One of 10 crystals of two elements is to be found whose minimum direct gap is 0.85 eV, to within 0.10 eV. BLYP calculations in VASP 6.6.1 treat one candidate at a time. The geometries come from a prior relaxation with PBEsol.

Each candidate's mean atomic mass, known in advance, is given below.

```
candidate  structure  mean atomic mass (u)
P2O5            Fdd2                    20
GeTe             R3m                   100
Nb2O5           C2/c                    38
K2Te3           Pnma                    92
CsSi        I4_1/acd                    80
In2O3           R-3c                    56
ZrO2            Pnma                    41
SiC           P6_3mc                    20
AlP         wurtzite                    29
Ta2O5           Cmmm                    63
```

In earlier results for crystals of two elements, mean atomic masses and minimum direct gaps mostly move in opposite directions. A higher mean atomic mass thus suggests a smaller minimum direct gap.

The search starts with AlP, which gives 2.52 eV. Too high, so next a crystal with a higher mean atomic mass: In2O3, at 56 u. It gives 1.39 eV. The last two results give a linear estimate of about 69 u for the mean atomic mass. Among the rest, Ta2O5 (63 u) is nearest. It gives 2.85 eV. Ta2O5 moved the result away from the target, against the rule of thumb. So mean atomic mass is not all that counts. The search continues. Since the value is too high, the next candidate has a higher mean atomic mass: GeTe, with 100 u. Result: 0.53 eV. A linear estimate puts the target at a mean atomic mass of about 95 u. K2Te3, at 92 u, is the nearest remaining candidate and gives 0.90 eV. With this result the target 0.85 eV is met, and this crystal is the answer.